The question is which pressure gives Al12CuRu (Amm2) a mean nearest-neighbour distance of 2.5182 Å, allowing 0.0030 Å. It is settled by r2SCAN calculations in the unnamed plane-wave code. Calculations are available only at the following settings: 0, 2.5, 5 and 10 GPa.

A first calculation at 0 GPa returns 2.5538 Å. It is known that pressure usually brings the atoms closer together. With the current value too high, the next run uses 5 GPa and yields 2.5180 Å. With that, the result lies within the tolerance, and the search stops after two runs. For exactly 2.5182 Å, interpolating between runs gives a setting of about 4.97 GPa.